**The lattice parameter b of Si7Ge4Sn (Cm) as a function of share of Ge replaced by C**

Problem: determine the share of Ge replaced by C that gives Si7Ge4Sn (Cm) a lattice parameter b of 3.7992 Å ± 0.0400 Å. Method: PBEsol, as run in VASP. Calculations are available only at the following settings: 0, 25, 50, 75 and 100 %.

The first run, at 100 %, gives 3.1427 Å.

An extreme setting was used first, and the value it produced is below the target. Because no setting lies further out, the search proceeds inward to 50 %, which gives 3.6034 Å.

A straight line through the last two points puts the target near 29 %. We run at 25 %, the nearest available setting, and obtain 3.7867 Å.

Since this value is within the tolerance, no further run is needed. In total, the search took three runs.